Which of 14 crystals that contain tantalum has a mean nearest-neighbour distance of 2.61 Å, within 0.03 Å? The mean nearest-neighbour distance is calculated with PET-MAD-S 1.6 in UPET, one candidate at a time. The mean atomic mass of each candidate is already known and is listed below.

```
candidate,mean atomic mass (u)
LiTaO3 (P4/mbm),47.2
Zr3Ta3Sn2 (Pmm2),131.7
Ta2WMo3 (Amm2),138.9
TaWC2 (Pmm2),97.2
TaSiC2 (Pm),58.3
TaRu3 (Cu3Au type),121.0
HfTaNb2Si4 (Pmm2),82.2
TaMo (P4/nmm),138.4
LaTaO4 (Cmc2_1),64.0
TaSi (I4_1md),104.5
TaNbW12 (Cmmm),177.1
TaAlGe2O6 (Fm-3m),44.9
TaVS5 (Pm),56.0
TaNb6C7 (P-6m2),58.7
```

The search is guided by earlier results for crystals that contain tantalum, in which those with a higher mean atomic mass mostly also have a larger mean nearest-neighbour distance. The first candidate is TaNb6C7, and its mean nearest-neighbour distance comes out as 2.27 Å. The result is too low. Turning to a higher mean atomic mass, the next candidate is TaSi (104.5 u), which gives 2.58 Å. This crystal is the one that was looked for, and the search ends after two runs.